## Search over share of Mo replaced by Ta for a chosen lattice parameter c of WMo3 (Immm)

The question is at which share of Mo replaced by Ta the lattice parameter c of WMo3 (Immm) reaches 8.949 Å, within 0.002 Å. This is answered by calculations with EAM in LAMMPS. Runs can only be performed at the following settings: 0, 3.7, 6.67 and 16.67 %.

Starting at 3.7 %, the result is 8.941 Å. The value is below the target. Since a single run does not show which way to go, a second one was made at 6.67 %, giving 8.949 Å. The target of 8.949 Å is thus met within tolerance, and the search stops here.